### Data for Ga3InO6 (Cm): minimum direct gap against pressure

Sought: the pressure that gives Ga3InO6 (Cm) a minimum direct gap of 2.54 eV, within 0.01 eV. All runs were made with r2SCAN in VASP 6.6.1. The structures used here were obtained beforehand by relaxation with PBEsol. No settings other than 0, 1.5, 3, 4.5 and 6 GPa were considered in the calculations.

First, a run at 0 GPa is performed, giving 2.46 eV.

The extreme setting used first gave too low a value. Consequently, only the settings on one side were left to be tried, and the run with 1.5 GPa followed, yielding 2.54 eV. The deviation from the target is within the tolerance. The search was therefore closed.